The aim is to find the strain along [001] under uniaxial stress at which the uniaxial stress of NiRuSi2 (P2_1) equals 1.727 GPa to within 0.400 GPa. I use MACE-MPA-0+D3(BJ) calculations carried out with MACE 0.3.16. I could only run calculations at -1.6, -0.8, +0.8 and +1.6 %, so the answer is restricted to these settings.

At +1.6 %, the first calculation yields 3.375 GPa.

At this point my result was too high. It is known that more stretching needs more tensile stress, so the next setting I chose was +0.8 %, and it yielded 1.746 GPa.

The result agrees with 1.727 GPa within the tolerance, which concluded the search. In total I made two runs.